We want to find the biaxial strain in the (0001) plane at which ZnCdSeS (P3m1) has a mean nearest-neighbour distance of 2.4285 Å, to within 0.0020 Å. The calculations use Stillinger-Weber in LAMMPS. Keep in mind that the runs are limited to -2.4, -1.2, 0, +1.2 and +2.4 %.

A first run at -2.4 % comes out at 2.4093 Å. So far the result is too low. We know that stretching a crystal usually moves its atoms apart. That points us to 0 %, and this run gives 2.4271 Å. That is within the tolerance, so the search ends here after two runs.